## Search over strain along [110] under uniaxial stress for the target uniaxial stress of Si4GeC5 (I-4m2)

For Si4GeC5 (I-4m2), we vary the strain along [110] under uniaxial stress and calculate the uniaxial stress with PET-OMat-S+D3(BJ) in UPET until it meets -4.03 GPa, within 0.70 GPa. The available runs cover -2.4, -1.2, +1.2 and +2.4 % and no other settings.

We start at +2.4 % and obtain 7.84 GPa. Because more stretching needs more tensile stress, a result that is too high points to +1.2 % as the next setting. That run gives 3.91 GPa.

From a linear estimate on the last two points, the target lies at about -1.2 %. The run at the nearest setting, -1.2 %, gives -3.56 GPa. This value falls within the tolerance, and the search concludes.